## Screening crystals of three elements by minimum direct gap

Which of 8 crystals of three elements has a minimum direct gap of 6.01 eV, within 0.10 eV? The minimum direct gap was calculated with LDA in Quantum ESPRESSO, one candidate at a time.

Previous calculations already provide the volume per atom for all candidates. They are collected in the table.

```
candidate,structure,volume per atom (Å³)
Na3PS4,P-42_1c,19.74
GaAlN2,I-42d,10.67
MgSO4,Cmcm,10.59
Al3BAs4,R3m,20.14
ZrGeO3,Amm2,13.63
In4AsP3,Amm2,25.33
MgGeN2,I-42d,11.48
CdCN2,R-3m,12.59
```

Within crystals of three elements, the volume per atom and the minimum direct gap have mostly moved in opposite directions in earlier results: a larger volume per atom, a smaller minimum direct gap. That helps decide where to look. The first candidate is ZrGeO3, whose minimum direct gap comes out at 2.96 eV. Since the value is too low, the next candidate should have a smaller volume per atom. That is MgSO4, at 10.59 Å³, and it yields 5.98 eV. So this is the crystal we were after, and no further candidates need checking.